### A search among films that contain titanium for a given electron affinity

The question here is which of 12 films that contain titanium has an electron affinity of 4.006 eV, within 0.100 eV, where the electron affinity is calculated with HSE06 in VASP one candidate at a time. The geometries were taken from an earlier relaxation with PBEsol. Below is the band gap of every candidate as obtained in earlier calculations.

| candidate | crystal structure | film | band gap (eV) |
|---|---|---|---|
| ZrTiO4(010) | Pc | 14.9 Å | 4.698 |
| Ti2SO3(001) | – | 9 Å, S at the surface | 3.183 |
| KLaTiO4(100) | P4/nmm | 3.8 Å | 4.898 |
| TiSiN2O(010) | Cc | 11.6 Å | 3.063 |
| TiSiO4(100) | Cmmm | 12.5 Å | 2.774 |
| Ti3Sn3Se2S10(110) | – | 8 Å, Se at the surface | 1.324 |
| TiO2(001) | Pbcn | 7.3 Å | 3.625 |
| CaTiO3(001) | Pnma | 5.3 Å | 4.634 |
| Cs2TiCl6(111) | Fm-3m | 17.6 Å | 3.694 |
| HfTiTeO3(001) | – | 7 Å, Te at the surface | 1.105 |
| TiGeO4(001) | P2_1/c | 9.8 Å | 3.743 |
| Hf2Ti2SeO7(100) | – | 8 Å, Se at the surface | 3.949 |

To pick candidates, we rely on what earlier results for films that contain titanium show: those with a larger band gap mostly have a smaller electron affinity.

A first calculation for Cs2TiCl6(111) gives an electron affinity of 3.853 eV.

Below target. A candidate with a smaller band gap is taken: TiO2(001), band gap = 3.625 eV, giving 4.016 eV.

That meets the target: TiO2(001) gives 4.016 eV, after two runs in total.